The aim is to find, among 11 crystals of three elements, one with an effective electron mass of 0.208 mₑ to within 0.020 mₑ. Candidates are calculated one after another using PBE in SIESTA 5.4.2. Known from earlier calculations, the band gap of the candidates is as follows.

```
candidate  structure  band gap (eV)
Ca3ZnO4         Imm2            2.2
Al3Sb2As        P3m1            0.4
ZnGeN2          R-3m            0.6
GaInS3            Cm            0.7
Y2Si2O7         C2/m            4.9
Sc2PbS4         Pnma            1.6
Ga3AlAs4         R3m            0.3
ZnHgS2          P3m1            0.5
Ag4Br3Cl       Pm-3m            0.9
La5ScO9         P3m1            3.3
NbNO          I4_1md            1.1
```

Earlier results for crystals of three elements show that those with a larger band gap mostly have a larger effective electron mass, and this guides the choice. First in line is GaInS3. Its calculated effective electron mass is 0.166 mₑ. The value is below the target. Moving to a larger band gap, the search turns to NbNO (1.1 eV), which gives 0.396 mₑ. The last two results, on a straight line, point to a band gap near 0.8 eV. Among the candidates not yet calculated, Ag4Br3Cl (0.9 eV) lies nearest and gives 0.217 mₑ. In total three runs were needed to find the crystal that was looked for.